Si6GeC5 (Cm): finding the share of Si replaced by Ga that gives a chosen lattice parameter c

For Si6GeC5 (Cm), the aim is a lattice parameter c of 9.6439 Å within 0.0080 Å. The share of Si replaced by Ga is varied, and each setting is calculated with PET-MAD-S 1.6 in UPET 0.3.1. The calculations are restricted to the following settings: 0, 5.56, 8.33 and 16.67 %.

The initial setting is 0 %, and it gives 9.4922 Å.

Since the value from the first run is too low and that run already used the end of the range, every remaining candidate lies on one side. The next candidate, 8.33 %, gives 9.5790 Å.

A straight line through the last two runs reaches the target at about 14.6 %. The nearest available setting is 16.67 %, which gives 9.6444 Å.

The search is therefore complete after three runs.

The table below lists all runs described above, in the order in which they were made.

| share replaced (%) | c (Å) |
|---|---|
| 0 | 9.4922 |
| 8.33 | 9.5790 |
| 16.67 | 9.6444 |